Task: among 8 crystals that contain magnesium, find one with a transverse speed of sound of 2.1 km/s (tolerance 0.1 km/s). Method: r2SCAN, in VASP, one candidate per run.

For each candidate, the volume per atom is already available from earlier calculations:

```
candidate      structure  volume per atom (Å³)
Mg2Pb       antifluorite                  26.5
Mg2AlCuTe4         I-42m                  30.5
MgHg3Se2S2           R3m                  27.0
CaMg3Se4           Pm-3m                  22.0
MgTe            wurtzite                  33.7
Mg4AsBrCl4          Amm2                  25.4
MgAl2O4           spinel                   9.4
MgVS2               C2/m                  16.9
```

The choice is guided by earlier results for crystals that contain magnesium, in which those with a larger volume per atom mostly have a lower transverse speed of sound.

First candidate: MgHg3Se2S2, with a transverse speed of sound of 1.5 km/s.

Since the last result is too low, the next candidate has a smaller volume per atom: Mg4AsBrCl4, at 25.4 Å³, giving 2.1 km/s.

2.1 km/s for Mg4AsBrCl4 is within the tolerance. Search finished after two runs.